Search over 10 crystals that contain germanium. Target Debye temperature: 425.6 K within 9.0 K. Each candidate is a separate PET-OMAD-S calculation in UPET. Earlier calculations give the mean nearest-neighbour distance for every candidate. These values are listed here.

```
candidate      structure  mean nearest-neighbour distance (Å)
LiAlGe      half-Heusler                               2.5790
RuMoGe2             P2_1                               2.4678
Pt2SiGe           Pmn2_1                               2.4591
MgCdGe      half-Heusler                               2.7634
AlRu4Ge3           Im-3m                               2.5843
GePbSe2           P4/mmm                               2.9370
SiGe4Sn3           P-43m                               2.5134
GeSn4PbSe6          C2/m                               2.9027
NaAlGe      half-Heusler                               2.7324
Si8Ge2SnC             P1                               2.2001
```

Among crystals that contain germanium, a larger mean nearest-neighbour distance mostly goes with a lower Debye temperature. This is known from earlier results. The search uses it to pick candidates.

The first candidate is LiAlGe. Its Debye temperature comes out as 457.8 K.

The value is too high, so the search moves to a larger mean nearest-neighbour distance. AlRu4Ge3 has 2.5843 Å, and its result is 423.7 K.

The target was 425.6 K. This crystal meets it. No further candidates are needed.